The biaxial strain in the (0001) plane at which the mean nearest-neighbour distance of SiGe2C (P3m1) reaches 2.105 Å within 0.002 Å is sought. It is determined by LDA calculations with GPAW. Runs are restricted to -1.5, 0, +1.5 and +3 %, and no other settings can be used.

At +3 %, a value of 2.117 Å is obtained. It is known that stretching a crystal usually moves its atoms apart. With the current value too high, 0 % was therefore chosen next, and 2.094 Å was obtained. From a straight line through the last two results, the target is expected at about +1.4 %. The run at +1.5 %, the nearest possible, gives 2.105 Å. With this, 2.105 Å is matched within the tolerance after three runs, and the search is closed.